### Dependence of the volume per atom of TiO2 (P4_2/mnm) on the biaxial strain in the (001) plane and choice of a working point

Target: a volume per atom of 10.44 Å³ for TiO2 (P4_2/mnm), within 0.02 Å³, reached by adjusting the biaxial strain in the (001) plane. Method: PBEsol, in Quantum ESPRESSO. Calculations are available only at the following settings: -0.5, 0, +0.5 and +1 %.

The first run, at +0.5 %, gives 10.41 Å³.

The present result is too low, and stretching a crystal usually gives it more volume. This points to +1 % as the next setting. There the value comes out at 10.49 Å³. Settings +0.5 % and +1 % are adjacent, and their results enclose the target of 10.44 Å³. Both miss it by more than the tolerance. The best available choice is +0.5 %, which gives 10.41 Å³. A straight line between the two points crosses the target near +0.69 %.